Using VASP and r2SCAN, we sought the biaxial strain in the (100) plane at which the density of Ge (P4_32_12) comes to 5.93 g/cm³, with a tolerance of 0.02 g/cm³. The calculations are limited to -1.5, 0, +1.5 and +3 %.

The first run, at +3 %, gives 5.49 g/cm³. With the value too low and given that stretching a crystal usually lowers its density, the search continues at 0 %: 5.78 g/cm³. From a straight line through the last two runs, the estimate is -1.6 %. The run at -1.5 %, nearest to it, gives 5.93 g/cm³. That matches 5.93 g/cm³ within tolerance, so the search stops here, after three runs.

All runs, in the order made:

\begin{tabular}{lr}
\hline
strain (\%) & density (g/cm³) \\
\hline
3 & 5.49 \\
0 & 5.78 \\
-1.5 & 5.93 \\
\hline
\end{tabular}